## Selecting from crystals of space group P3m1 that contain nitrogen by band gap

Target: a band gap of 2.11 eV, within 0.10 eV, among 13 crystals of space group P3m1 that contain nitrogen. Candidates are run one by one with PBEsol in FLEUR. Before these calculations, each structure was relaxed with r2SCAN. Each candidate's mean atomic mass is known beforehand, as listed below.

```
candidate	mean atomic mass (u)
Nb5MoC3N3	53
TiTaNbN3	61
In2SbN	91
B2PN	17
ZrZnN2	46
HfTaNbN3	82
MgTiN2	25
AlB2N3	15
MgVN2	26
GaInN2	53
Ti2VCN2	31
AlSiCN	20
InBN2	38
```

Earlier results show a pattern for crystals of space group P3m1 that contain nitrogen. Those with a higher mean atomic mass mostly have a smaller band gap, which guides the next pick.

First: In2SbN, with a band gap of 0.00 eV. Too low, so next is ZrZnN2, with its lower mean atomic mass (46 u). It comes out at 2.05 eV. This is the crystal the search was for, and no further candidate is checked.